**A crystal with a set ionisation energy among films that contain gallium**

Which of 15 films that contain gallium has an ionisation energy of 4.565 eV, within 0.080 eV? The ionisation energy is calculated with AM05 in SIESTA, one candidate at a time. All calculations use structures previously relaxed with PBEsol. The table lists the band gap for each candidate, taken from earlier calculations.

```
candidate           crystal structure                    film  band gap (eV)
AlGaInSb3(100)                   Imm2                   8.9 Å            0.7
GaCuTeS(11-20)                    R3m                   4.0 Å            1.8
Al3GaO6(0001)                       –  9 Å, Ga at the surface            4.1
AlGaB2N4(11-20)                  P3m1                   7.2 Å            2.3
GaIn2Sb3(11-20)                  P3m1                   6.8 Å            0.2
AlGaIn3P5(010)                     Cm                   6.0 Å            0.6
AlGa2In2As5(11-20)                R3m                   4.1 Å            1.7
Ga3P2N(10-10)                       –  10 Å, N at the surface            0.9
Ga2O3(0001)                      R-3c                   9.0 Å            2.9
GaInS3(010)                        Cc                   6.7 Å            1.7
Ga3AlN4(11-20)                   P3m1                   4.7 Å            1.5
InGaZnO4(11-20)                   R3m                   8.3 Å            1.5
GaP(10-10)                          –  10 Å, P at the surface            1.4
GaInSbAs(11-20)                  P3m1                   8.6 Å            1.1
Al2GaP2N(100)                    Imm2                   3.6 Å            1.3
```

The choice draws on earlier results for films that contain gallium: there, a larger band gap usually comes with a higher ionisation energy. The first run, on InGaZnO4(11-20), yields 5.965 eV. The value exceeds the target, which points to a smaller band gap. GaIn2Sb3(11-20), with 0.2 eV, gives 4.455 eV. By a linear estimate from the last two results, the target lies near a band gap of 0.3 eV. The closest candidate left is AlGaIn3P5(010) (0.6 eV), which yields 5.224 eV. The search closes here. From the results and the rule used to pick candidates, the wanted band gap lies between 0.2 eV and 0.6 eV, and none of the untried crystals has a value in that range. Closest so far: GaIn2Sb3(11-20), with 4.455 eV.